### Locating a crystal with a chosen maximum zone-centre phonon frequency without LO shift among crystals that contain magnesium

Our target is a maximum zone-centre phonon frequency without LO shift of 468.56 cm⁻¹, within 30.00 cm⁻¹, among 13 crystals that contain magnesium. Candidates are calculated one at a time with r2SCAN in the unnamed plane-wave code.

The mean nearest-neighbour distance of each candidate is known from earlier calculations and is listed below.

| candidate | structure | mean nearest-neighbour distance (Å) |
|---|---|---|
| MgBeSi2As4 | I-4 | 2.3547 |
| Li2MgSiSe3S | Cm | 2.3080 |
| MgZn5Te6 | Pmm2 | 2.6589 |
| MgZn4O5 | I-4m2 | 1.9695 |
| Mg3ZnTe4 | P-43m | 2.7201 |
| MgTe | wurtzite | 2.7991 |
| MgHfN2 | P3m1 | 2.0750 |
| MgWO4 | I4_1/amd | 1.8190 |
| MgSiN2 | P3m1 | 1.7782 |
| Mg2ZrHfO6 | P4/mmm | 2.1963 |
| MgAl3B8 | Pmmm | 1.9442 |
| Mg2Zn3CdO6 | Cm | 1.9831 |
| MgCd5S6 | Cm | 2.5048 |

Earlier results for crystals that contain magnesium show that those with a larger mean nearest-neighbour distance mostly have a lower maximum zone-centre phonon frequency without LO shift, and we use this to guide the choice among them.

For MgHfN2, the first candidate, we obtain 692.08 cm⁻¹.

The value lies above the target, so we move to MgBeSi2As4, whose larger mean nearest-neighbour distance of 2.3547 Å should help. It gives 476.04 cm⁻¹.

The result falls within the tolerance, so this is the crystal the search was after.